Worked exercise: using PBEsol in VASP, determine the biaxial strain in the (001) plane for which the volume per atom of CsKH2F4 (I422) equals 16.38 Å³ to within 0.03 Å³. The calculations can be carried out only at the following settings: 0, +0.8, +1.6 and +2.4 %.

At 0 % the calculation gives 16.07 Å³. Our value is too low at this stage. Since stretching a crystal usually gives it more volume, the next setting to try is +0.8 %, and it gives 16.23 Å³. The straight line through the last pair of points crosses the target at about +1.55 %, so the next run is at +1.6 %, the nearest setting. It yields 16.40 Å³. The value is now close enough to 16.38 Å³, and no further runs are needed.